This section looks for the biaxial strain in the (001) plane at which the mean nearest-neighbour distance of Cd5Se4S (R3m) comes to 2.617 Å (to within 0.001 Å). The calculations use PBEsol in VASP 6.6.1. A run may be requested at 0, +1, +2 and +3 %, but not at any other setting.

We begin at +1 %, which gives 2.611 Å.

As things stand the result is too low. We know that stretching a crystal usually moves its atoms apart, and this points towards +2 %. That setting gives 2.617 Å. Since this is close enough to 2.617 Å, the search ends at this point.